# Search among crystals that contain indium for a given longitudinal speed of sound

Goal: among 9 crystals that contain indium, find one with a longitudinal speed of sound of 6.6 km/s within 0.1 km/s. The longitudinal speed of sound is computed with PBE in Quantum ESPRESSO for one candidate after another. From earlier calculations I already have the volume per atom of every candidate. They are listed here.

| candidate | volume per atom (Å³) |
|---|---|
| LaIn3 (Cu3Au type) | 27.605 |
| LiInO2 (P-6m2) | 12.715 |
| ScIn2N3 (P-3m1) | 12.463 |
| InBP2 (P-4m2) | 18.104 |
| In2CdO4 (spinel) | 14.382 |
| ScIn3N4 (Pm-3m) | 12.719 |
| AlInAs2 (P-4m2) | 26.340 |
| BaIn2SbP (P6_3mc) | 32.864 |
| Cs2NaInF6 (Fm-3m) | 18.683 |

Earlier results for crystals that contain indium show that those with a larger volume per atom mostly have a lower longitudinal speed of sound. This relation guides the choice among the candidates. Starting with BaIn2SbP, I obtain a longitudinal speed of sound of 3.6 km/s. Below the target, so next comes In2CdO4, whose volume per atom is smaller at 14.382 Å³. It gives 5.3 km/s. Since the result is below the target, I picked a crystal with a smaller volume per atom: ScIn2N3, at 12.463 Å³. It gives 6.6 km/s. The result meets the target value 6.6 km/s, so this is the crystal I was looking for.